Task: find the strain along [001] under uniaxial stress at which the volume per atom of NaBr (rock salt) reached 26.41 Å³, within 0.03 Å³. Calculations were run with r2SCAN in VASP 6.6.1. We could run the calculations at -2, -1, 0, +1 and +2 %, and at no other settings.

The first run, at 0 %, gave 26.09 Å³. Since the value was too low and stretching a crystal usually gives it more volume, the setting was moved to +2 %. That run gave 26.42 Å³. The search ended here, since the result was inside the tolerance. Total: two runs. An interpolation between the runs put the exact value of 26.41 Å³ at about +1.94 %.